**Finding the biaxial strain in the (001) plane at which SiGeO4 (P-42_1m) reaches a target band gap**

Goal: find the biaxial strain in the (001) plane that gives SiGeO4 (P-42_1m) a band gap of 2.88 eV, to within 0.02 eV. Method: PBEsol in Quantum ESPRESSO. Only -1, 0, +1 and +2 % can be used as settings.

At 0 %, the first run gives 2.99 eV. The result lies above the target. To see which way to move, we run at +2 %. The value there is 2.78 eV. The linear estimate from the last two runs is about +1.0 %. We take +1 %, the closest available setting. The result is 2.88 eV. This meets the target of 2.88 eV. The search took three runs.